### Picking one of the point defects in crystals that contain bismuth by its defect formation energy

Here we ask which of 11 point defects in crystals that contain bismuth comes within 0.20 eV of a defect formation energy of 4.50 eV. Calculations with PET-OMat-S+D3(BJ) in UPET are run for one candidate after another.

Earlier calculations provide the maximum shift of a host atom of every candidate, as listed here.

\begin{tabular}{lrrr}
\hline
candidate & crystal structure & defect & max. shift of a host atom (Å) \\
\hline
YPtBi & half-Heusler & Bi interstitial, cell of 25 atoms & 0.2 \\
BiBrO & P4/nmm & H interstitial, cell of 25 atoms & 0.5 \\
Bi3Te2Se & P3m1 & Bi-on-Se antisite (3-fold site), cell of 36 atoms & 0.1 \\
CdBiBrO2 & P2\_1/m & Cd vacancy, cell of 29 atoms & 0.6 \\
Bi2Sb2Te5Se & Pm & Bi-on-Sb antisite (next to 1 Se and 5 Te), cell of 30 atoms & 0.1 \\
Bi2Sb2Te5S & C2/m & Te vacancy (next to 4 Bi and 2 Sb), cell of 29 atoms & 0.4 \\
Bi2SeO5 & Aem2 & Se vacancy, cell of 31 atoms & 1.1 \\
Y4Bi3Sb & Pm-3m & Sb-on-Bi antisite, cell of 32 atoms & 0.0 \\
Bi2Sb4Te7Se2 & Cm & Te vacancy (site 2 of 7), cell of 29 atoms & 0.4 \\
Bi4Se3 & R-3m & Se-on-Bi antisite (next to 3 Bi and 3 Se), cell of 28 atoms & 0.1 \\
BiSb3Te4Se2 & – & Sb-on-Se antisite (site 2 of 2), sheet, cell of 20 atoms & 0.1 \\
\hline
\end{tabular}

For point defects in crystals that contain bismuth, earlier results point to a simple trend: the maximum shift of a host atom and the defect formation energy tend to rise together, so a larger maximum shift of a host atom mostly means a higher defect formation energy. That trend guides our choice.

We begin with the Te vacancy in Bi2Sb2Te5S, which gives 1.66 eV. The value lies below the target, so we turn to the Cd vacancy in CdBiBrO2, whose maximum shift of a host atom of 0.6 Å is larger. It comes out at 4.58 eV. This is the crystal we were looking for.